Target c-axis Drude plasma energy within crystals of space group R-3m

Task: among 9 crystals of space group R-3m, find one with a c-axis Drude plasma energy of 7.793 eV to within 0.300 eV. Candidates are calculated one after another with PBEsol in Quantum ESPRESSO.

The table below gives the Fermi velocity of each candidate, taken from earlier calculations.

```json
[
  {"candidate": "Zr2CN", "mean Fermi velocity (×10⁵ m/s)": 8.168},
  {"candidate": "MgAg", "mean Fermi velocity (×10⁵ m/s)": 11.212},
  {"candidate": "Sr2N", "mean Fermi velocity (×10⁵ m/s)": 4.644},
  {"candidate": "PtIr", "mean Fermi velocity (×10⁵ m/s)": 4.908},
  {"candidate": "Ti2CN", "mean Fermi velocity (×10⁵ m/s)": 6.131},
  {"candidate": "Hf2CN", "mean Fermi velocity (×10⁵ m/s)": 9.128},
  {"candidate": "AlCu2Pt", "mean Fermi velocity (×10⁵ m/s)": 6.327},
  {"candidate": "Ag2Au", "mean Fermi velocity (×10⁵ m/s)": 12.801},
  {"candidate": "Sc2TeSe", "mean Fermi velocity (×10⁵ m/s)": 3.375}
]
```

For crystals of space group R-3m, past results show Fermi velocity and c-axis Drude plasma energy mostly rising together: a higher Fermi velocity, a higher c-axis Drude plasma energy. That steers the search.

The first run is Zr2CN, giving 6.456 eV. Below target. Next is Hf2CN, with a higher Fermi velocity (9.128 ×10⁵ m/s). Result: 6.786 eV. Linear estimate: a Fermi velocity of about 12.057 ×10⁵ m/s. The nearest remaining candidate is Ag2Au at 12.801 ×10⁵ m/s, which gives 7.815 eV. So this crystal is the one the search was after. Done after three runs.